This search looks for the share of S replaced by Te that brings the mean nearest-neighbour distance of CaMg2S3 (P-3m1) to 3.02 Å, to within 0.02 Å, using r2SCAN in the unnamed plane-wave code. Because runs can only be performed at 0, 16.7, 50, 83.3 and 100 %, the question comes down to choosing among these settings.

To begin with, a run at 16.7 % gives 2.68 Å. Too low, then. With just one result there is no telling which way to turn, so the search tries 50 % next and obtains 2.70 Å.

That moved in the right direction without quite getting there, and a run further on at 83.3 % gives 2.91 Å. The last step went the right way but not far enough, so the next run goes further, to 100 %. It gives 3.01 Å. That is within the tolerance, so the search ends there, after four runs.